# Finding the pressure for a target mean nearest-neighbour distance in AlIn2N3 (P-3m1)

At which pressure does the mean nearest-neighbour distance of AlIn2N3 (P-3m1) come to 2.1785 Å, within 0.0010 Å? This is answered with calculations in VASP 6.6.1, using r2SCAN. The only settings that can be computed are 0, 2, 4 and 8 GPa.

The first setting tried is 0 GPa. The calculation gives 2.2037 Å. The current value is too high. From physics, pressure usually brings the atoms closer together. The search therefore moves to 2 GPa. This run gives 2.1969 Å. A straight line through the two latest runs suggests about 7.4 GPa. The run is made at 8 GPa, the closest available setting. It gives 2.1779 Å. This value is close enough to 2.1785 Å. The search ends after three runs.